# Search among crystals that contain hafnium for a target density

A density of 5.667 g/cm³, within 0.200 g/cm³, is the target of this search among 10 crystals that contain hafnium. For each candidate, the density is obtained from a separate PBEsol calculation in VASP.

Known values of the mean atomic mass for the candidates are collected in the table below.

| candidate | mean atomic mass (u) |
|---|---|
| HfTa2O6 (I4/mmm) | 71 |
| HfSi4GeN8 (Pm) | 34 |
| HfV2WN4 (P3m1) | 65 |
| Zr5HfC2N4 (Pm) | 60 |
| Hf2AlInO6 (P4/mmm) | 59 |
| Ba2ZrHf2TiPb2O12 (Fmmm) | 69 |
| Zr3Hf2TiN6 (Cm) | 64 |
| ScZr3Hf4Si4Ge4 (Cm) | 90 |
| HfTi2Pb3O9 (Pm) | 69 |
| K2HfMoO6 (P4/mmm) | 45 |

In earlier results for crystals that contain hafnium, the density is mostly higher when the mean atomic mass is higher. The selection of candidates is based on this.

As the first candidate, Zr3Hf2TiN6 is calculated, and its density comes out as 9.352 g/cm³. A lower mean atomic mass is sought in the next candidate because the last result lies above the target. This leads to HfSi4GeN8, with 34 u, which gives 4.799 g/cm³. From the last two results, a linear estimate points to a mean atomic mass of roughly 40 u. Among those left, K2HfMoO6 is closest with 45 u. It returns 5.759 g/cm³. The search ends here, since this crystal reaches the target of 5.667 g/cm³ within the tolerance after three runs.